This section follows a search for the pressure that brings the density of TaVS5 (I4mm) to 3.020 g/cm³, with a tolerance of 0.010 g/cm³, based on PET-OMat-S runs in UPET 0.3.1. Runs are available at 0, 1, 2, 3 and 4 GPa and at no other settings, which means the setting in question can only be one of these.

The search begins at 0 GPa, where the result is 2.894 g/cm³.

It is known that pressure raises the density. With the current value too low, this pointed the search toward 1 GPa, and the run there gave 2.958 g/cm³.

Drawing a straight line through the two most recent points puts the target at roughly 2.0 GPa, and the run at 2 GPa, the nearest available setting, yields 3.022 g/cm³.

This satisfies the tolerance, and the search is complete.